Tuning the band gap of Mg3ZnO4 (R-3m) by strain along [0001] under uniaxial stress

At what strain along [0001] under uniaxial stress would the band gap of Mg3ZnO4 (R-3m) reach 3.15 eV, within 0.01 eV? Calculations with PBE in VASP were used to find out. Only a fixed set of settings was available for the simulations: -0.5, 0, +0.5 and +1 %.

Starting at 0 %, the calculation returned 3.12 eV. The value was below the target, but one run gave no direction, so the next was made at +1 %, giving 3.04 eV. According to a linear estimate from the last two points, the target lay at about -0.37 %. The run at -0.5 %, the nearest setting, gave 3.15 eV. This result fell within the tolerance, so no further runs were needed. In all, the search took three runs.